For LaAlO3 (I4/mcm), which strain along [001] under uniaxial stress gives a minimum direct gap of 3.778 eV within 0.010 eV? Calculations with PBE in VASP 6.6.1 answer this. We can run at -1, 0, +1 and +2 % and at no other setting.

Run 1 at 0 % gives 3.675 eV. That is too low. One run does not show which way to go, so a second run is made at +1 %. It gives 3.580 eV.

By a straight line through the last two results, the target lies at about −1.1 %. Closest setting: −1 %. It gives 3.774 eV. This falls within the tolerance, and the search is done.